So for Al5CoAg2 (P-3m1), we're looking for the strain along [0001] under uniaxial stress where the mean nearest-neighbour distance comes out at 2.7037 Å, within 0.0005 Å. The runs are PBE, done in VASP. Runs are possible at -0.8, 0, +0.8 and +1.6 %. That's the full list.

The first run is at 0 %, and it gives 2.6992 Å. So far the value is too low. We know that stretching a crystal usually moves its atoms apart. So the next setting is +1.6 %. It gives 2.7035 Å. Close enough to 2.7037 Å. We can stop.